Share of Sb replaced by As needed for a chosen density in Ga3InSb4 (Amm2)

We look for the share of Sb replaced by As at which Ga3InSb4 (Amm2) has a density of 5.311 g/cm³, within 0.010 g/cm³. The runs use PBE in Quantum ESPRESSO. The search is limited to 0, 25, 50, 75 and 100 %. Runs at other settings are not possible.

A first calculation at 100 % returns 5.130 g/cm³.

After a first run at the end of the range that came out too low, only one direction is left. 50 % gives 5.261 g/cm³.

The linear estimate is about 31 %. We use 25 %, the nearest setting, and obtain 5.316 g/cm³.

The result meets the tolerance. We stop here.